Target: a shear modulus of 34.9 GPa, within 0.5 GPa. Candidates: 8 crystals of space group I-42m that contain arsenic. Method: PBEsol in GPAW 26.7.0, one candidate per run.

Earlier calculations give the formation energy of each candidate:

| candidate | formation energy (eV/atom) |
|---|---|
| Al4AsP3 | −0.539 |
| In4SbAs2P | −0.168 |
| Ga2CdPbAs4 | −0.103 |
| Ga2CdSnAs4 | −0.184 |
| Al4As3P | −0.466 |
| Ga2CdSiAs4 | −0.198 |
| In4AsP3 | −0.217 |
| In2CdSiAs4 | −0.146 |

Within crystals of space group I-42m that contain arsenic, earlier results indicate that the shear modulus is mostly lower where the formation energy is higher. This guides which candidate comes next.

For Ga2CdPbAs4, the first candidate, the shear modulus comes out as 27.9 GPa.

Too low, so the search moves to a lower formation energy and takes In4AsP3 (−0.217 eV/atom), which yields 31.2 GPa.

Below the target. Next is Al4As3P, whose formation energy is lower at −0.466 eV/atom, giving 40.8 GPa.

After three runs, the search stops without a result. The results and the search rule place the wanted formation energy between −0.466 eV/atom and −0.217 eV/atom. None of the untried candidates lies in this interval. The nearest value came from In4AsP3: 31.2 GPa.